Calculations with PBEsol, performed in the unnamed code, are used to determine the biaxial strain in the (001) plane at which BaSrTi2O6 (Pmm2) attains a density of 5.615 g/cm³, within 0.010 g/cm³. The admissible settings for a run are limited to -2.4, -1.2, 0, +1.2 and +2.4 %.

The initial run is made at 0 % and gives 5.665 g/cm³. At this stage the result was too high. It is known that stretching a crystal usually lowers its density. Accordingly, the search moved to +2.4 %, where the calculated value was 5.525 g/cm³.

Drawing a straight line through the two latest results gives about +0.9 % for the target. The run is made at +1.2 %, the nearest available setting, and yields 5.613 g/cm³. As this is within the tolerance of the target value, no further runs were made. The search required three runs.